Adjustment of biaxial strain in the (010) plane to reach the required mean nearest-neighbour distance of PtIrSi2 (P2_1/m)

Objective: find the biaxial strain in the (010) plane at which the mean nearest-neighbour distance of PtIrSi2 (P2_1/m) reaches 2.427 Å, within 0.001 Å. Method: PBE calculations in VASP 6.6.1. The accessible settings are limited to -1, 0, +1 and +2 %.

Run 1 at +2 %: 2.432 Å.

Value so far: too high. Known behaviour: stretching a crystal usually moves its atoms apart. Next setting: +1 %, result 2.428 Å.

This satisfies the tolerance, so no further runs are needed. Total: two runs.